The aim is to find the biaxial strain in the (010) plane at which Sr3ZrSn2O9 (Cmmm) has a volume per atom of 13.45 Å³, to within 0.03 Å³. Runs are made with PET-OMAD-S in UPET. Only the following settings can be run: -2, -1, 0, +1 and +2 %.

At +1 % the result is 13.77 Å³.

Current value: too high. Because stretching a crystal usually gives it more volume, the search moves toward −1 %. Result: 13.43 Å³. With this, the target 13.45 Å³ is met within the tolerance. The search is complete.